Among 10 crystals that contain caesium, the task is to identify a crystal whose longitudinal speed of sound equals 2.1 km/s within 0.1 km/s. Each candidate in turn is calculated with PBEsol in VASP 6.6.1. The mean atomic mass of every candidate is already known and is listed in the following table.

| candidate | mean atomic mass (u) |
|---|---|
| Cs3RbPd2C4 (Cm) | 74.51 |
| CsBiTe2 (R-3m) | 149.27 |
| Cs2HgSnTe4 (I-42m) | 136.94 |
| CsCrS2 (R-3m) | 62.26 |
| Cs2TeBr6 (Fm-3m) | 96.98 |
| CsKF2 (P4/mmm) | 52.50 |
| Cs2BrCl (Heusler) | 95.29 |
| CsKGeF6 (P3m1) | 39.85 |
| Cs2NaYF6 (Fm-3m) | 49.17 |
| Cs3RbBr4 (Pm-3m) | 100.48 |

For crystals that contain caesium, it is known from earlier results that the mean atomic mass and the longitudinal speed of sound mostly move in opposite directions: those with a higher mean atomic mass tend to have a lower longitudinal speed of sound. This served as a guide in choosing.

The first calculation is made for Cs3RbPd2C4 and gives 3.4 km/s. The value exceeds the target, and the search therefore moves to a higher mean atomic mass. For Cs2HgSnTe4, with a mean atomic mass of 136.94 u, the result is 2.1 km/s. This crystal therefore meets the target of 2.1 km/s, and no further candidates need to be examined.